## Search over biaxial strain in the (0001) plane for a target effective hole mass in Hf2Si3C5 (R3m)

Our aim was to locate the biaxial strain in the (0001) plane at which Hf2Si3C5 (R3m) has an effective hole mass of 0.654 mₑ, allowing a deviation of 0.010 mₑ, and we did this through a series of PBE calculations in VASP 6.6.1. Our runs are restricted to 0, +1, +2 and +3 %, which means any answer must come from among these points.

At 0 %, the first calculation returned 0.433 mₑ. Since the first result was too low and had come from a setting at the edge of the range, every remaining candidate lay on a single side of it. The search moved to +2 %, and this run gave 0.565 mₑ. Following a straight line through the previous two results, we expected to meet the target at about +3.3 %. The closest available setting, +3 %, gave 0.660 mₑ. Since this is within the tolerance, the search was complete.